This section looks for the strain along [0001] under uniaxial stress at which the density of states near the Fermi level of GePb3C2 (P3m1) comes to 0.253 states/eV per atom (to within 0.004 states/eV per atom). The calculations use r2SCAN+rVV10 in VASP. Before these calculations, the structures were relaxed with PBEsol. A run may be requested at 0, +1.5, +3 and +4.5 %, but not at any other setting.

At 0 %, the starting point, the result is 0.203 states/eV per atom. With the first run already at an end of the range and its value too low, there was just one direction left to go. Moving that way to +1.5 % gave 0.222 states/eV per atom. From the last two runs, a linear estimate places the target near +3.9 %. The run at +4.5 %, the nearest available, yields 0.285 states/eV per atom. A straight line through the last two runs reaches the target at about +3.0 %. The nearest available setting is +3 %, which gives 0.253 states/eV per atom. That is close enough to the target to count, and the search ends here.